Target: a band gap of 4.813 eV, within 0.200 eV, among 11 crystals that contain aluminium. Each candidate is calculated separately with LDA in the unnamed plane-wave code. The table lists the volume per atom of each candidate, known from previous calculations.

```
candidate  structure  volume per atom (Å³)
AlN        NiAs type                  8.24
ScAlO3          R-3c                  9.11
HfAl3         I4/mmm                 16.30
Al6CoCuMo       I4mm                 15.72
Al6CuIrMo       I4mm                 16.48
La2AlRuO6      Fm-3m                 11.06
TaAlO4            Pc                  9.47
AlB2N3          Fmm2                  9.67
AlFe2Mo      Heusler                 11.77
BaTiAl2O6        R32                 10.32
AlGa2As3        P3m1                 22.08
```

Among crystals that contain aluminium, a larger volume per atom has mostly gone with a smaller band gap in earlier results, so the search uses that as a guide.

First candidate: Al6CoCuMo. Its band gap comes out at 0.000 eV. The result is below the target, so the next candidate should have a smaller volume per atom. AlN has 8.24 Å³ and comes out at 4.936 eV. So this crystal is the one, and no further candidates need checking.